Calculations with MACE-MPA-0+D3(BJ) in MACE are performed on one candidate at a time to find which of 9 crystals of space group Amm2 has a Young's modulus of 130.53 GPa, within 3.00 GPa.

Earlier calculations provide the formation energy for each candidate, as summarized below.

| candidate | formation energy (eV/atom) |
|---|---|
| BaZr2PbO6 | −3.0608 |
| CaZn3O4 | −1.8904 |
| Sc4ZrHfO10 | −3.7257 |
| Ga4AsP3 | −0.3857 |
| HfTiPb2O6 | −2.6489 |
| CsScHf2O6 | −3.2710 |
| KScZr2O6 | −3.1977 |
| RbScHf2O6 | −3.3189 |
| KScHf2O6 | −3.3430 |

In earlier results for crystals of space group Amm2, crystals with a higher formation energy were mostly found to have a lower Young's modulus, and this was taken into account in choosing the next candidate.

1. The first crystal examined is RbScHf2O6, and its Young's modulus is 180.84 GPa.
2. The result lies above the target. Accordingly, CaZn3O4, whose formation energy of −1.8904 eV/atom is higher, is calculated next and gives 63.83 GPa.
3. A straight-line estimate through the latest two results gives a formation energy of about −2.7047 eV/atom. Of the candidates not yet calculated, HfTiPb2O6 lies nearest, at −2.6489 eV/atom, and yields 131.30 GPa.

This crystal is therefore the one that was sought, and the search was concluded after three runs.